The question is which of 12 films with (11-20) faces has an electron affinity of 4.55 eV, within 0.10 eV. We calculate the electron affinity with AM05 in SIESTA 5.4.2, one candidate at a time. The crystal structures were relaxed beforehand with r2SCAN, a different method from the one used for these values.

The table below lists the band gap of each candidate, taken from earlier calculations.

| candidate | crystal structure | film | band gap (eV) |
|---|---|---|---|
| CdSnPbTe3(11-20) | P3m1 | 4.4 Å | 0.94 |
| MnZn4Se5(11-20) | R3m | 8.2 Å | 0.78 |
| Ti2Pt2SiGe(11-20) | R3m | 10.4 Å | 0.15 |
| AlGa4P5(11-20) | R3m | 7.7 Å | 1.25 |
| Al4GaAsP4(11-20) | R3m | 5.8 Å | 0.36 |
| LaLuO3(11-20) | P3m1 | 5.6 Å | 3.01 |
| Cd5SeS4(11-20) | R3m | 8.3 Å | 1.84 |
| Cd4TeS3(11-20) | R-3m | 7.8 Å | 0.37 |
| Zn2Cd3Se2S3(11-20) | R3m | 4.0 Å | 2.58 |
| LiNbO3(11-20) | R3c | 7.7 Å | 2.89 |
| Ca2PI(11-20) | R-3m | 4.3 Å | 2.10 |
| CdPbTeS(11-20) | R3m | 4.2 Å | 1.76 |

Within films with (11-20) faces, earlier results link a larger band gap to a smaller electron affinity in most cases. This relation shapes the choice of candidates.

A first run for MnZn4Se5(11-20) yields 4.20 eV.

Too low. We therefore moved to a smaller band gap and took Al4GaAsP4(11-20), with 0.36 eV. It yields 4.91 eV.

From a linear estimate through the last two points, the target corresponds to a band gap near 0.57 eV. The closest candidate left is Cd4TeS3(11-20), at 0.37 eV, which yields 4.61 eV.

With this value inside the tolerance, the search is complete and this crystal is the answer.